The aim of this numerical experiment is to find the biaxial strain in the (001) plane at which the mean nearest-neighbour distance of In2SiGeO7 (Cm) reaches 1.771 Å, within 0.001 Å, using PBEsol calculations in VASP 6.6.1. Within the present set of calculations, the setting can take only the values 0, +1.2, +2.4 and +3.6 %, and values in between are not accessible.

A first calculation at 0 % gives a value of 1.764 Å.

As the current result is too low and stretching a crystal usually moves its atoms apart, the search continues on the side this indicates, with +1.2 %. That run gives 1.766 Å.

The linear estimate from the last two runs places the target at roughly +4.2 %, so the next run is made at +3.6 %, the nearest setting available. It gives 1.772 Å.

This lies within the tolerance around the target of 1.771 Å, so the search ends here after three runs.